## Among films with (110) faces that contain antimony: a crystal with a target surface energy

For 11 films with (110) faces that contain antimony, a surface energy of 0.777 J/m² is sought, within 0.040 J/m². One candidate at a time is calculated, using PET-OMat-S in UPET. Earlier calculations give the following values of mean nearest-neighbour distance for the candidates.

```
candidate,crystal structure,film,mean nearest-neighbour distance (Å)
Ni3Sn2Sb2(110),C2/m,11.4 Å,2.55
ScNiSb(110),half-Heusler,10.7 Å,2.57
Ti3Sn2Sb2(110),C2/m,8.0 Å,2.78
IrSbS(110),Pmn2_1,12.1 Å,2.44
LiMgSb(110),half-Heusler,15.6 Å,2.73
LaGaSb2(110),C222_1,12.8 Å,2.90
MgCuSb(110),half-Heusler,8.7 Å,2.62
CoOsSb4(110),P2/m,5.6 Å,2.54
TiCoSb(110),half-Heusler,12.5 Å,2.46
Li3Sb(110),Fm-3m,4.6 Å,2.66
GeSnSb2(110),I-42d,11.5 Å,2.86
```

The choice is guided by earlier results for films with (110) faces that contain antimony. In these, a larger mean nearest-neighbour distance mostly went with a lower surface energy. A first calculation is made for IrSbS(110). It gives 0.911 J/m². The result is too high. A larger mean nearest-neighbour distance is therefore sought. TiCoSb(110) is chosen (2.46 Å), and it gives 1.720 J/m². The rule of thumb fails for TiCoSb(110). Its result lies further from the target. The mean nearest-neighbour distance alone is not enough. The search proceeds. Since the value is too high, a crystal with a larger mean nearest-neighbour distance is chosen next. This is Ti3Sn2Sb2(110), with 2.78 Å, and it gives 0.753 J/m². The target of 0.777 J/m² is met by this crystal. The search stops here.